The task is to find, among 13 crystals of three elements, one whose shear modulus equals 42 GPa within 3 GPa. Each candidate is calculated in turn with MACE at the MACE-MPA-0+D3(BJ) level. In the following table, the volume per atom known from earlier calculations is shown for each candidate.

| candidate | structure | volume per atom (Å³) |
|---|---|---|
| W4Te3Se5 | Cm | 22.30 |
| Ge2SnN4 | P2_1/m | 13.85 |
| Ga5InP6 | Cm | 21.22 |
| NaNbO3 | P4/mbm | 12.19 |
| LuYO3 | R3c | 13.95 |
| Ba3Sn2O7 | I4/mmm | 15.71 |
| MgCdCl4 | P2/c | 23.15 |
| ZnHgSe2 | P3m1 | 26.01 |
| P2Te2Se | R-3m | 23.22 |
| SnCO4 | I-4 | 12.82 |
| SnSiO4 | I4_1md | 10.13 |
| Hf3Se2S4 | Cm | 22.34 |
| WMoTe4 | Cm | 24.88 |

Earlier results for crystals of three elements show that a larger volume per atom mostly goes with a lower shear modulus. This is used to guide the choice of candidates.

1. A first calculation is made for LuYO3, giving 71 GPa.
2. Too high a value calls for a larger volume per atom, and W4Te3Se5, with 22.30 Å³, is calculated next, yielding 36 GPa.
3. A straight line through the last two results puts the target at a volume per atom of about 20.87 Å³. Of the candidates left, Ga5InP6 comes nearest, at 21.22 Å³. It gives 40 GPa.

The target, 42 GPa, is met by this crystal, which is therefore the one sought.